Locating the thickness of a film with (10-10) faces at which AuSn (NiAs type) reaches a target density of states near the Fermi level

We want to find the thickness of a film with (10-10) faces at which AuSn (NiAs type) has a density of states near the Fermi level of 0.568 states/eV per atom, give or take 0.010 states/eV per atom. The runs use PBEsol in GPAW. We can run the calculation at 3.8, 7.5, 11.3 and 15 Å, and at no other setting.

The search begins at 3.8 Å, with a result of 0.647 states/eV per atom. Because the first run already sat at the end of the range and came out too high, every remaining setting lies on one side of it. We therefore continued with 11.3 Å and obtained 0.492 states/eV per atom. Since the results at 3.8 Å and 11.3 Å bracket the target, the next run is at 7.5 Å, between the two. This gives 0.574 states/eV per atom. With this result inside the tolerance, the search is complete. It took three runs in total.